At which biaxial strain in the (001) plane does the mean nearest-neighbour distance of NbO (Pm-3m) come to 2.076 Å, within 0.002 Å? To answer this, PBEsol calculations are run in the unnamed plane-wave code at several settings. The set of settings for which runs can be carried out is fixed to -2, -1, 0, +1 and +2 %.

The search starts at 0 %, where the result is 2.096 Å.

So far the value is too high. It is known that stretching a crystal usually moves its atoms apart, and this points to -1 % as the next setting. The run there returns 2.075 Å.

That is close enough to the target of 2.076 Å, and the search stops after two runs.

From an interpolation between the calculated runs, the value of exactly 2.076 Å corresponds to about -0.95 %.